To find a crystal among 9 crystals that contain germanium with a mean nearest-neighbour distance of 1.9635 Å (within 0.0300 Å), candidates were calculated one after another at the PBE level using CP2K.

Each candidate's mean atomic mass, known in advance, is listed below.

```json
[
  {"candidate": "NbMo3Si3Ge", "structure": "Pm", "mean atomic mass (u)": 67.2},
  {"candidate": "ZnGeN2", "structure": "P3m1", "mean atomic mass (u)": 41.5},
  {"candidate": "CsGeBr3", "structure": "cubic perovskite", "mean atomic mass (u)": 89.1},
  {"candidate": "Si4GeC5", "structure": "I-4", "mean atomic mass (u)": 24.5},
  {"candidate": "ZrSi3Ge2C2", "structure": "P3m1", "mean atomic mass (u)": 43.1},
  {"candidate": "ZrSiGe2N4", "structure": "I-4", "mean atomic mass (u)": 40.1},
  {"candidate": "Ge4Sn3S7", "structure": "C2/m", "mean atomic mass (u)": 62.2},
  {"candidate": "W2Ge", "structure": "I4/mmm", "mean atomic mass (u)": 146.8},
  {"candidate": "Si5Ge2", "structure": "R3m", "mean atomic mass (u)": 40.8}
]
```

The choice among the candidates is guided by earlier results for crystals that contain germanium, in which a higher mean atomic mass mostly came with a larger mean nearest-neighbour distance. The search starts with Si4GeC5, which yields a mean nearest-neighbour distance of 1.9029 Å. As the result is too low, ZrSiGe2N4 was taken next because of its higher mean atomic mass, 40.1 u, and it gives 1.9600 Å. This matches the target of 1.9635 Å within the tolerance, so this crystal is the one in question.